Adjustment of share of As replaced by P to reach a target mean nearest-neighbour distance in TaAs (I4_1md)

The search concerns TaAs (I4_1md) and asks which share of As replaced by P brings its mean nearest-neighbour distance to 2.534 Å, within 0.004 Å. The answer is obtained from PET-OMAD-S calculations in UPET 0.3.1. Calculations are available only at 0, 25, 50, 75 and 100 %.

At 100 %, the starting point, the calculation gives 2.510 Å.

A value that is too low at the very edge of the range leaves only one direction open. Accordingly, 75 % is tried next, with a result of 2.517 Å.

The last two results, joined by a straight line, point to about 14 %. The nearest available setting is used, at 25 %, and gives 2.558 Å.

A straight line through the two most recent results suggests the target near 54 %. The closest available setting is at 50 %, and there the value is 2.537 Å.

This is within the tolerance of the target, and the search ends here.

The following table gives all runs in the order in which they were made.

| share replaced (%) | mean nearest-neighbour distance (Å) |
|---|---|
| 100 | 2.510 |
| 75 | 2.517 |
| 25 | 2.558 |
| 50 | 2.537 |